This exercise finds the biaxial strain in the (100) plane giving ZrNiSi2 (Pmc2_1) a mean nearest-neighbour distance of 2.451 Å, within 0.001 Å. All runs are PBEsol calculations in VASP 6.6.1. The choice of settings is limited to 0, +0.5, +1 and +1.5 %.

The search begins at 0 %, with a result of 2.436 Å. So far the result is too low. We know that stretching a crystal usually moves its atoms apart. This points to +0.5 % as the next setting, which gives 2.443 Å. A straight line through the last two points hits the target at about +1.07 %. At +1 %, the closest available, we obtain 2.450 Å. This falls within the tolerance. The search is complete after three runs.

For reference, the runs described so far appear below in the order they were made.

\begin{tabular}{lr}
\hline
strain (\%) & mean nearest-neighbour distance (Å) \\
\hline
0 & 2.436 \\
0.5 & 2.443 \\
1 & 2.450 \\
\hline
\end{tabular}